### A target minimum direct gap among crystals with the wurtzite structure

Among 11 crystals with the wurtzite structure, we look for one with a minimum direct gap of 1.27 eV, to within 0.10 eV. Each candidate is calculated in turn, with revTPSS in VASP.

From earlier calculations we already know the formation energy of each candidate:

| candidate | formation energy (eV/atom) |
|---|---|
| CdSe | −0.549 |
| AlN | −1.446 |
| MgSe | −1.323 |
| SiC | −0.365 |
| CdTe | −0.358 |
| GaN | −0.495 |
| SiSn | 0.165 |
| InP | −0.156 |
| BAs | −0.002 |
| CdS | −0.569 |
| SnC | 0.681 |

We can use a trend from earlier results. For crystals with the wurtzite structure, the minimum direct gap is mostly smaller where the formation energy is higher.

Our first calculation, for CdSe, gives 0.81 eV. Below the target, so we choose MgSe, whose formation energy of −1.323 eV/atom is lower, and obtain 2.90 eV. A straight line through the last two results puts the target at a formation energy of about −0.719 eV/atom. Of those left, CdS comes nearest (−0.569 eV/atom), and it gives 1.30 eV. CdS meets the target with 1.30 eV, after three runs in total.